The aim here is to find the share of Mg replaced by Ca at which MgHgO2 (R-3m) has a volume per atom of 15.72 Å³, within 0.20 Å³. The calculations use PBEsol in the unnamed code. Keep in mind that results exist only at 0, 33.3, 66.7 and 100 %.

At 100 %, the first result is 16.99 Å³. An extreme setting was tried first. The value there is too high. Only one direction is left open. Setting 33.3 % is run next. It yields 14.41 Å³. A straight line through the last two runs reaches the target at about 67 %. The nearest available setting is 66.7 %, which gives 15.67 Å³. That is within the tolerance, so the search stops here.